Calculations with PBE+D3(BJ) in GPAW are used to find, among 8 sheets that contain mercury, a crystal with a band gap of 1.513 eV, within 0.100 eV. The candidates are treated one at a time.

Values of the mean nearest-neighbour distance, obtained in earlier calculations, are available for all candidates and are given below.

\begin{tabular}{lrr}
\hline
candidate & form & mean nearest-neighbour distance (Å) \\
\hline
HgSnSe3 & 3 layers & 2.72 \\
HgPbTeSe & single layer & 2.81 \\
CdHgCl4 & 2 layers & 2.66 \\
HgSiSeC & 3 layers & 2.07 \\
CdHgPCl & 3 layers & 2.55 \\
HgI2 & 2 layers & 2.84 \\
CaHgCl4 & single layer & 2.72 \\
Hg2PI & 3 layers & 2.62 \\
\hline
\end{tabular}

Among sheets that contain mercury, a larger mean nearest-neighbour distance has generally been found to accompany a larger band gap in earlier results. The selection of candidates is guided accordingly.

1. As the first candidate, CdHgPCl is calculated, yielding a band gap of 0.000 eV.
2. This value is too low, so a crystal with a larger mean nearest-neighbour distance is considered next: HgI2, whose mean nearest-neighbour distance is 2.84 Å. It gives 1.495 eV.

This crystal is therefore the one that was sought, and the search ends after two runs.